### Share of Sn replaced by Ge required for a given mean nearest-neighbour distance of SiSn (wurtzite)

Calculations with SevenNet-l3i5 in SevenNet are used to find the share of Sn replaced by Ge that brings the mean nearest-neighbour distance of SiSn (wurtzite) to 2.59 Å within 0.01 Å. Calculations are available only at the following settings: 0, 16.7, 50, 83.3 and 100 %.

The starting point is 50 %. The result there is 2.48 Å. With the value too low and only one run available, the correct direction is unknown. A run at 16.7 % gives 2.56 Å. Using a linear estimate from the last two runs, the target lies at about 4 %. The nearest available setting, 0 %, gives 2.63 Å. The target of 2.59 Å lies between the results for the neighbouring settings 0 % and 16.7 %, but neither result is within the tolerance. The closest is 16.7 %, with 2.56 Å. A straight line between the two results reaches the target at about 10 %.

A summary of the runs, arranged in the order in which they were made, is given in the following table.

```
share replaced (%)	mean nearest-neighbour distance (Å)
50	2.48
16.7	2.56
0	2.63
```